Goal: among 12 crystals of three elements, one with a band gap of 3.07 eV, within 0.10 eV. I run mBJ in VASP on the candidates one after the other. I used structures relaxed beforehand with LDA. I list the known mean atomic mass of every candidate here:

```
candidate,mean atomic mass (u)
SiSnC3 (R3m),36.57
Na3LiS4 (P-3m1),25.52
ZrSiO4 (Cmmm),30.55
WMo2Sn6 (C222),120.89
Mg3Zn5O8 (Pm),32.99
Li2TeO3 (Cc),31.58
Al5InN6 (P3m1),27.81
NaNO3 (R-3c),17.00
W2MoSn6 (C222),130.65
ZnCdTe2 (P-4m2),108.25
SrTiO3 (I4/mcm),36.70
Hg2GeSe4 (I-4),112.81
```

For crystals of three elements, earlier results suggest that when the mean atomic mass is higher, the band gap is mostly smaller. That guides my next pick.

1. The first candidate is WMo2Sn6, and its band gap comes out as 0.30 eV.
2. Below target. Next candidate: SrTiO3, mean atomic mass 36.70 u, which is lower. It gives 3.07 eV.

That matches 3.07 eV within tolerance, so I have my crystal.